The mean nearest-neighbour distance of CdTe (zinc blende) as a function of the share of Te replaced by Se

At which share of Te replaced by Se does the mean nearest-neighbour distance of CdTe (zinc blende) reach 2.713 Å, within 0.009 Å? We answer this with a series of r2SCAN calculations in the unnamed code. Runs were possible at 0, 25, 50, 75 and 100 % and at no other settings, which limits the question to these points.

A first calculation at 0 % gives 2.840 Å. With the first run at a limit of the range and its value too high, the search could move in one direction only. It turned next to 25 %, and the result was 2.744 Å. Since the last change was in the right direction but too small, we go further to 75 % and obtain 2.688 Å. A linear estimate from the last two runs points to about 53 %, so we run at 50 %, the closest available setting, and obtain 2.717 Å. This lies within the tolerance, so the search ends here.

The following table summarizes each of the runs described above, listed in the order they were made.

| share replaced (%) | mean nearest-neighbour distance (Å) |
|---|---|
| 0 | 2.840 |
| 25 | 2.744 |
| 75 | 2.688 |
| 50 | 2.717 |